### Target volume per atom of Sc2Si2O7 (C2/m): determination of the biaxial strain in the (001) plane

At which biaxial strain in the (001) plane does the volume per atom of Sc2Si2O7 (C2/m) reach 11.53 Å³, within 0.03 Å³? Calculations with rigid-ion Morse in LAMMPS answer this. Calculations are available only at -2, -1, 0, +1 and +2 %.

Starting at 0 % gives 11.66 Å³. The current value is too high. It is known that stretching a crystal usually gives it more volume, so the search moves to -2 % and obtains 11.41 Å³.

A straight line through the last two runs reaches the target at about -1.0 %. The nearest available setting, -1 %, gives 11.53 Å³. This meets the target within the tolerance, and no further runs are needed.